Among 12 crystals of space group I4/mmm, one is sought whose band gap equals 3.832 eV, to within 0.090 eV. Candidates are calculated one after another with HSE06@PBE, using GPAW. Prior to these calculations, the structures were relaxed with PBEsol.

Each candidate's mean atomic mass has been determined previously and is shown below.

```
candidate	mean atomic mass (u)
Nb2O5	38.0
Al2GaN3	27.6
SrLi2Nb2O7	33.3
Ca2ZnN2	34.7
K2Na2Cl2O	30.2
Li2MgTa2O7	42.7
Cs2Pb2Br5Cl	111.5
K2MgH2F2	20.4
Cs2AlInBr4Cl2	79.8
Ca4As2O	46.6
Ca2ZnAs2	59.1
WMoO6	47.0
```

The choice of candidates rests on earlier findings for crystals of space group I4/mmm, according to which their mean atomic masses and band gaps mostly vary in opposite directions.

For K2MgH2F2, the first candidate, the band gap is found to be 5.952 eV. As the result is too high, Ca2ZnAs2 is chosen next, its mean atomic mass of 59.1 u being higher. It produces 0.815 eV. The last two results, taken along a straight line, suggest a mean atomic mass near 36.4 u. Among those not yet calculated, Nb2O5 comes closest at 38.0 u. Its result is 2.908 eV. A linear estimate from the last two results puts the target near a mean atomic mass of 28.7 u. Of the candidates still available, Al2GaN3, at 27.6 u, is closest, and its calculation yields 3.889 eV. The value lies within the tolerance of the target, and the crystal sought has been identified after four runs.